Calculations with MACE-MPA-0 in MACE determine which strain along [001] under uniaxial stress brings the density of Mn2FeCo (Pmm2) to 8.88 g/cm³, within 0.01 g/cm³. Only the settings -2, -1, 0, +1 and +2 % are accessible to the calculations.

The search starts at 0 %, which gives 8.81 g/cm³.
-2 % is chosen next because the value so far is too low and stretching a crystal usually lowers its density. It gives 8.88 g/cm³.
That lies within the tolerance, so no further run is needed. Total: two runs.